Calculations with PET-OMAD-S in UPET are used to determine the pressure at which ZrTiIr4 (F-43m) attains a mean nearest-neighbour distance of 2.70 Å, to within 0.01 Å. It should be kept in mind that the available settings are restricted to 0, 5, 10, 15 and 20 GPa, and no calculation can be performed between or beyond them.

The search opens with a run at 0 GPa, which gives 2.72 Å. It is known that pressure usually brings the atoms closer together. With the current value too high, this fixes the side on which the search must continue, and the run with 5 GPa returned 2.70 Å. The value is within the tolerance, so the search stops at this point.